Search over biaxial strain in the (001) plane for a given mean nearest-neighbour distance of MgZn2O3 (Imm2)

At which biaxial strain in the (001) plane does the mean nearest-neighbour distance of MgZn2O3 (Imm2) come to 1.9668 Å, within 0.0005 Å? Calculations with PBEsol in VASP are used to answer this. Only the following settings can be computed: -1.6, -0.8, 0, +0.8 and +1.6 %.

Starting at 0 %, the result is 1.9693 Å. The value so far is too high. Since stretching a crystal usually moves its atoms apart, the next setting is -0.8 %, which gives 1.9665 Å.

This is within the tolerance, and the search ends here. The exact target of 1.9668 Å lies at about -0.714 % when interpolated between the runs.